We search for the biaxial strain in the (001) plane at which the band gap of LaYTa2O8 (C2) equals 4.025 eV within 0.006 eV, using PBE in CP2K 2026.2. Runs can only be done at -0.75, 0, +0.75 and +1.5 %. Nothing in between is available.

At 0 %, the first calculation yields 4.053 eV.
This is too high, and a single run does not show which way to go. A second run at +1.5 % gives 4.138 eV.
A straight line through the two latest runs crosses the target at about -0.49 %. The run at -0.75 %, nearest to this, gives 4.026 eV.
The target of 4.025 eV is met within the tolerance, and the search finishes after three runs.